We have 9 crystals with the Heusler structure that contain nickel. We want one with an elastic constant C12 of 149 GPa, give or take 1 GPa. Each candidate is calculated separately with PET-OMAD-S in UPET 0.3.1. Earlier calculations give the volume per atom of each candidate. The table below lists these values.

| candidate | volume per atom (Å³) |
|---|---|
| AlGaNi2 | 11.8 |
| HfAlNi2 | 13.7 |
| ZrAlNi2 | 13.9 |
| Al2NiRu | 12.4 |
| ScInNi2 | 14.8 |
| MgInNi2 | 14.2 |
| TiAlNi2 | 12.4 |
| ZrNi2Sn | 15.1 |
| HfGaNi2 | 13.5 |

Earlier work on crystals with the Heusler structure that contain nickel gives us a hint. If the volume per atom is larger, the elastic constant C12 is mostly lower. We follow this hint when choosing.

First we calculate HfAlNi2. The result is 132 GPa. The result is below what we want. We turn to Al2NiRu, which has a smaller volume per atom of 12.4 Å³. Its calculation gives 144 GPa. A linear estimate from the last two results places the target near a volume per atom of 11.9 Å³. The closest remaining candidate is AlGaNi2, at 11.8 Å³, giving 149 GPa. So this crystal matches the target of 149 GPa. We can stop the search now.